# Finding the biaxial strain in the (11-20) plane that gives VMo2N3 (P-6m2) a chosen mean nearest-neighbour distance

At which biaxial strain in the (11-20) plane does the mean nearest-neighbour distance of VMo2N3 (P-6m2) reach 2.118 Å, within 0.001 Å? This section answers the question with PBEsol calculations in VASP. Keep in mind that the settings are fixed in advance. Only 0, +0.8, +1.6 and +2.4 % can be used.

The search begins with a run at 0 %, which gives 2.111 Å. We know that stretching a crystal usually moves its atoms apart. With the current value too low, this points to +1.6 % as the next setting, which gives 2.125 Å. Following a straight line through the last two points, the target should lie near +0.80 %. So the next run is at +0.8 %, the closest setting, and gives 2.118 Å. This is within the tolerance, so the search ends after three runs.